Matching a set longitudinal speed of sound within crystals of space group R-3m

Among 12 crystals of space group R-3m, one with a longitudinal speed of sound within 0.200 km/s of 9.605 km/s is sought. Calculations with MACE-MPA-0 in MACE are run for one candidate at a time.

Known values of mean atomic mass for all candidates are listed here.

| candidate | mean atomic mass (u) |
|---|---|
| AlInBi2 | 139.94 |
| TiTaSi2 | 71.25 |
| Ti2AsC | 45.67 |
| Al4NiRhMo2 | 57.68 |
| CuBiO2 | 76.13 |
| LiAlO2 | 16.48 |
| YSc2InN4 | 43.71 |
| Fe3Mo3Sn2 | 86.60 |
| Mg2ZnCdSe4 | 67.79 |
| AgSnBi | 145.19 |
| MnCdO2 | 49.84 |
| Zr4NbN5 | 52.78 |

Earlier results for crystals of space group R-3m show that those with a higher mean atomic mass mostly have a lower longitudinal speed of sound. This guides the choice of candidates.

The search begins with Ti2AsC, which gives 6.915 km/s.

Too low. The search turns to LiAlO2, whose mean atomic mass of 16.48 u is lower, and finds 9.537 km/s.

This is the crystal that was looked for, so the search ends here.